## Search over biaxial strain in the (001) plane for a prescribed band gap of SnSiO4 (Cmmm)

At which biaxial strain in the (001) plane does the band gap of SnSiO4 (Cmmm) come to 4.23 eV within 0.02 eV? This was determined from a series of G0W0@PBE calculations performed with VASP 6.6.1. The crystal structures had previously been relaxed with PBEsol. Runs are available at -1.5, -1, -0.5 and 0 % and at no other settings.

A calculation at -1 % gives a value of 4.39 eV. The value is too high. A further run at -0.5 % was needed to determine the direction of the trend, and gives 4.29 eV.

A linear estimate based on the last two points places the target near -0.20 %. We therefore ran at 0 %, the closest setting available, and obtained 4.19 eV. No available setting meets the tolerance. The target, 4.23 eV, lies between the results for the neighbouring settings -0.5 % and 0 %, of which 0 % comes closer, at 4.19 eV. Interpolating linearly between them places the target at approximately -0.20 %.